At which biaxial strain in the (0001) plane does the density of Ti4VCN4 (R3m) reach 5.35 g/cm³, within 0.01 g/cm³? We answer this with SevenNet-l3i5 calculations in SevenNet 0.13.0. Calculations are available only at -0.75, 0, +0.75 and +1.5 %.

At 0 %, the initial calculation yields 5.39 g/cm³. The value obtained so far is too high. It is known that stretching a crystal usually lowers its density, so the search moves to +1.5 % and obtains 5.31 g/cm³. Linear estimation from the two latest runs gives about +0.75 %. The nearest available setting is +0.75 %, which returns 5.35 g/cm³. This lies within the tolerance, and the search ends after three runs.